A crystal of specified density from crystals that contain silicon

Which of 9 crystals that contain silicon has a density of 4.24 g/cm³, within 0.30 g/cm³? The density is calculated with PBE in the unnamed plane-wave code, one candidate at a time. Already known for all candidates is the mean atomic mass:

| candidate | mean atomic mass (u) |
|---|---|
| Ca3Si (Cu3Au type) | 37 |
| W4Si (Pm-3m) | 153 |
| TaSi2 (P6_222) | 79 |
| ZrRuSi4 (P6/mmm) | 51 |
| SiC2 (rutile) | 17 |
| KMg6Si (Amm2) | 27 |
| V4Si (P6/mmm) | 46 |
| Si3N4 (I-43d) | 20 |
| ZrSi6 (P6/mmm) | 37 |

For crystals that contain silicon, earlier results link a higher mean atomic mass mostly to a higher density. The search uses this to choose candidates. First candidate: ZrSi6, giving 3.57 g/cm³. Too low. Next is V4Si, whose mean atomic mass is higher at 46 u, giving 4.05 g/cm³. The result is within the tolerance, and this crystal is the one sought.